**Finding the right biaxial strain in the (100) plane for a chosen volume per atom in RbRu2Ge2 (Fddd)**

For RbRu2Ge2 (Fddd), the aim is a volume per atom of 21.607 Å³, within 0.030 Å³. The question is what biaxial strain in the (100) plane gets there, and PET-MAD-S 1.6 calculations in UPET 0.3.1 answer it. Not every setting is open to calculation. Runs can be carried out at -2, -1, 0, +1 and +2 % only.

To begin with, a calculation at 0 % yields 21.746 Å³. The result so far is too high, and physics points the way: stretching a crystal usually gives it more volume. Moving accordingly to −2 % gives 21.448 Å³. By a linear estimate from the last two runs, the target lies near −0.9 %. The run at −1 %, the nearest setting available, gives 21.597 Å³. Close enough: the search is complete.